The goal here is to find the biaxial strain in the (100) plane at which Au3Pd (C2/m) has a volume per atom of 16.52 Å³, within 0.02 Å³. We answer this with EAM, using LAMMPS. The runs can only be made at the following settings: 0, +0.8, +1.6 and +2.4 %.

As a starting point, we take 0 %. The result is 16.40 Å³.

To correct a value that is too low, we use the fact that stretching a crystal usually gives it more volume. This leads to +0.8 %, and the run gives 16.51 Å³.

This meets the tolerance, and the search finishes.